Question: at which pressure does the mean nearest-neighbour distance of HfAl3 (I4/mmm) reach 2.73 Å, within 0.01 Å? Calculations with PET-OMAD-S in UPET are used to find out. Calculations are limited to 0, 2.5, 5 and 10 GPa.

Beginning with 0 GPa, the value comes out at 2.81 Å. Current value too high. As pressure usually brings the atoms closer together, 2.5 GPa is the setting to try now. It gives 2.78 Å. Straight-line estimate: 6.7 GPa. The run at 5 GPa, nearest to it, yields 2.77 Å. Moving further in the same direction, to 10 GPa, gives 2.73 Å. Close enough to 2.73 Å. Stopped after four runs.